Target: a lattice parameter a of 4.22 Å for KLaS2 (R-3m), tolerance 0.01 Å. Variable: pressure. Calculations: PBEsol in SIESTA. Calculations can be carried out for 0, 1.5, 3 and 4.5 GPa only, and at no other setting.

At 0 GPa, the first result is 4.25 Å. Value so far: too high. Known behaviour: pressure usually shortens the lattice parameters. Next setting: 1.5 GPa, result 4.22 Å. This satisfies the tolerance, so no further runs are needed. Total: two runs.